### Search over share of Si replaced by Ru for a target gap between filled and empty levels of Si2N2O (Cmc2_1)

Runs with r2SCAN in the unnamed code were carried out on Si2N2O (Cmc2_1) to find the share of Si replaced by Ru that gives a gap between filled and empty levels of 0.997 eV, within 0.100 eV. Calculations can be carried out only at the following settings: 0, 6.25, 12.5 and 25 %.

A first run was made at 6.25 %, giving 1.486 eV.

This value is too high, and from a single run the direction of the correction cannot be told, so a second run was made at 25 %. It gave 1.064 eV.

This agrees with the target of 0.997 eV within the tolerance. The search is therefore completed, after two runs.